### Finding a target density among crystals that contain carbon

This section records a search among 15 crystals that contain carbon for one with a density of 11.46 g/cm³, within 0.50 g/cm³. Each candidate was calculated in turn with PET-MAD-S 1.6 in UPET 0.3.1.

The known mean atomic mass of the candidates is as follows.

| candidate | mean atomic mass (u) |
|---|---|
| Nb6C2N (P312) | 66.16 |
| Ta2WMoCN (P2/m) | 111.28 |
| Ti3Mo3C2N4 (P3m1) | 42.63 |
| Zr3Nb3C2N4 (P4mm) | 52.70 |
| VWCN (Pmm2) | 65.20 |
| TaWC2 (R-3m) | 97.20 |
| ZrTa2C3 (C2/c) | 81.53 |
| Nb3CN2 (C2/m) | 53.12 |
| Zr5CN4 (R-3m) | 52.42 |
| Li3AgB4C4 (P2/m) | 18.33 |
| ScGa3C3 (P-6m2) | 41.45 |
| Hf2TaC3 (P-3m1) | 95.66 |
| Ta3W2C5 (R-3m) | 97.06 |
| Ta2GeSnC2 (P3m1) | 96.21 |
| RbC2N3 (Pbcm) | 25.25 |

I relied on a trend seen in earlier results for crystals that contain carbon: where the mean atomic mass is higher, the density is mostly higher as well.

For the first candidate, Hf2TaC3, the density is 13.26 g/cm³. That is too high, so I turned next to a crystal with a lower mean atomic mass: ZrTa2C3, whose mean atomic mass is 81.53 u. It gives 11.55 g/cm³. This crystal meets the target of 11.46 g/cm³, and I ended the search here.